Here the question is at which pressure the minimum optical phonon frequency of Bi2SeO2 (I4/mmm) comes to 55 cm⁻¹ (within 2 cm⁻¹). Calculations with PBE in VASP provide the answer. Runs are available at 0, 1.5, 3 and 4.5 GPa and at no other settings.

At 0 GPa, the starting point, the result is 23 cm⁻¹.
Because the first run was already at a limit of the range and came out too low, the remaining choices all fall on one side. 1.5 GPa was next in line and produced 42 cm⁻¹.
The linear estimate based on the last two runs is about 2.5 GPa. Running at 3 GPa, the nearest setting on offer, gives 55 cm⁻¹.
This is within the tolerance of the target value, so the search ends here after three runs.